Aim: find among 12 crystals that contain tin one whose volume per atom is 12.14 Å³, within 0.60 Å³. Candidates are run one by one with AM05 in VASP.

Below, for each candidate, is its mean atomic mass, which is known beforehand.

| candidate | structure | mean atomic mass (u) |
|---|---|---|
| Si5Ge3Sn4 | Cm | 69.4 |
| Ni3CuSn2 | P-6m2 | 79.5 |
| ZrSnPb2O6 | Fm-3m | 72.0 |
| Ba2TiSnO6 | P4/mmm | 53.7 |
| ZrGeSn2O8 | Pmm2 | 44.1 |
| LiSnPb | P6_3/mmc | 110.9 |
| La3SnO | Pm-3m | 110.3 |
| FeRu2Sn | Heusler | 94.2 |
| HgSn2Te2Se | P3m1 | 128.7 |
| TiSn | NiAs type | 83.3 |
| SnO2 | P4_2/mnm | 50.2 |
| SnO2 | rutile | 50.2 |

For crystals that contain tin, earlier data show a larger volume per atom mostly accompanying a higher mean atomic mass. That trend informs which candidate comes next.

We begin with FeRu2Sn. Its volume per atom is calculated as 14.42 Å³. As the result is above the target, the next candidate should have a lower mean atomic mass. TiSn, at 83.3 u, comes out at 21.33 Å³. Against expectation, TiSn lands further from the target. Mean atomic mass is evidently not the only factor, and the search continues. Since that is too high, ZrGeSn2O8 is run next for its lower mean atomic mass (44.1 u). It gives 11.00 Å³. The value falls short, so we pick SnO2 (P4_2/mnm), with a higher mean atomic mass of 50.2 u. Result: 12.24 Å³. That is the one. Four runs in all.